# Finding the biaxial strain in the (001) plane that gives ZrNb3 (Cmmm) the wanted density

For ZrNb3 (Cmmm), the biaxial strain in the (001) plane is varied until the density is 8.03 g/cm³ within 0.01 g/cm³. Each run is a PET-OMat-S calculation in UPET. We can run at -2.4, -1.2, 0, +1.2 and +2.4 %, nothing in between.

The first run, at +1.2 %, gives 7.87 g/cm³. Current result too low, and stretching a crystal usually lowers its density, so the search moves to 0 %. Result: 7.94 g/cm³. The last two runs give a linear estimate of about −1.5 %. Nearest available: −1.2 %, with 7.99 g/cm³. By a straight line through the last two points, the target lies at about −2.2 %. The run at −2.4 %, the closest setting available, gives 8.03 g/cm³. This is within the tolerance, so the search ends.